Which strain along [001] under uniaxial stress puts the volume per atom of Al4CuAu (I422) where I want it

Goal: a volume per atom of 16.427 Å³ for Al4CuAu (I422), within 0.010 Å³, by tuning the strain along [001] under uniaxial stress. Calculations: MACE-MPA-0 in MACE. My runs have to be done at one of -1, 0, +1 and +2 %.

At -1 % the result is 16.281 Å³.

Result is too low. From physics, stretching a crystal usually gives it more volume. Next I ran +1 %, and it gave 16.427 Å³.

This is within tolerance, so the search ends after two runs.